### Finding the biaxial strain in the (001) plane that gives MgZn4CdO6 (P2/m) a target strain normal to the plane

For MgZn4CdO6 (P2/m), the biaxial strain in the (001) plane is varied until the strain normal to the plane reaches -0.62 % within 0.10 %. All runs use MACE-MPA-0 in MACE 0.3.16. The set of permitted settings is limited to -1.6, -0.8, +0.8 and +1.6 %.

At +1.6 %, the first run yields -1.34 %.

The result is too low, and because a crystal that is stretched in a plane usually gets thinner across it, the search moves to -0.8 %. This run gives 0.67 %.

The last two runs define a straight line that meets the target at about +0.74 %. The nearest possible setting, +0.8 %, yields -0.68 %.

This value is close enough to the target, and the search stops here.